**Finding a target bulk modulus among crystals of space group P2 that contain oxygen**

Using PET-OMAD-S in UPET, I compute the bulk modulus of one candidate after another among 10 crystals of space group P2 that contain oxygen until one is at 214 GPa to within 4 GPa.

From earlier calculations I already have the volume per atom of each candidate:

```json
[
  {"candidate": "TaAl2PO8", "volume per atom (Å³)": 9.05},
  {"candidate": "CaZnW2O8", "volume per atom (Å³)": 11.94},
  {"candidate": "TaVAl2O8", "volume per atom (Å³)": 9.62},
  {"candidate": "LiAlW2O8", "volume per atom (Å³)": 10.26},
  {"candidate": "CdHgW2O8", "volume per atom (Å³)": 12.77},
  {"candidate": "TaAl2SbO8", "volume per atom (Å³)": 10.06},
  {"candidate": "MgZnW2O8", "volume per atom (Å³)": 10.95},
  {"candidate": "ZnCdW2O8", "volume per atom (Å³)": 11.75},
  {"candidate": "TaAl2BiO8", "volume per atom (Å³)": 10.44},
  {"candidate": "YScTa2O8", "volume per atom (Å³)": 12.03}
]
```

Among crystals of space group P2 that contain oxygen, a larger volume per atom has mostly gone with a lower bulk modulus in earlier results, so I let that guide the choice. Candidate 1 is YScTa2O8. Result: 124 GPa. The result is below the target, so I picked TaVAl2O8, with a smaller volume per atom of 9.62 Å³. Result: 215 GPa. Good enough: this crystal meets the target, and it took two runs.